## Which pressure gives ZnCdO2 (I4_1/amd) the right lattice parameter c

We want to find the pressure at which ZnCdO2 (I4_1/amd) has a lattice parameter c of 8.787 Å, give or take 0.005 Å. To get there, we run PET-MAD-S 1.6 in UPET. Keep in mind that the choices are 0, 2.5, 5 and 10 GPa. We can't do a run at any other setting.

The first run, at 2.5 GPa, gives 8.761 Å.

We know that pressure usually shortens the lattice parameters. With the current value too low, the sensible next step is 0 GPa, and that gives 8.784 Å. So we're within the tolerance, and that ends the search.